One at a time, 11 crystals of space group P4/mmm that contain iodine are calculated with AM05 in SIESTA 5.4.2 until one gives a density of 2.26 g/cm³ within 0.08 g/cm³. The mean atomic mass of each candidate is already known and listed below.

```
candidate  mean atomic mass (u)
KSnI2Br                    98.3
CsPbIF2                   101.0
Rb2CdPbI6                 125.2
KBaI2Br                   102.0
KGeI2Br                    89.1
ScP2S4I                    45.3
K2ICl                      60.1
CsPbIBr2                  125.4
Cs2IBr                    118.2
CsPbICl2                  107.6
K2HI                       51.5
```

Within crystals of space group P4/mmm that contain iodine, previous results link a higher mean atomic mass mostly to a higher density. The next candidate is chosen with this in mind.

The calculation for K2ICl comes first and returns 2.51 g/cm³. Since the value is too high, K2HI is tried next, having a lower mean atomic mass of 51.5 u. It yields 2.21 g/cm³. The result matches the target of 2.26 g/cm³, so this crystal is the one sought.